### Looking for the pressure that gives GaNiCuPd (F-43m) the wanted density

At which pressure does the density of GaNiCuPd (F-43m) come to 9.75 g/cm³, give or take 0.03 g/cm³? We answer this with PBE runs in VASP. The available settings are limited to 0, 2.5, 5 and 10 GPa, and the answer must be sought among these.

The first run, at 0 GPa, gives 9.46 g/cm³. With the value too low and knowing that pressure raises the density, we step over to 2.5 GPa. That run gives 9.60 g/cm³. Going by a linear estimate, about 5.2 GPa. The nearest setting is 5 GPa, giving 9.74 g/cm³. That is within the tolerance, so the search stops here after three runs.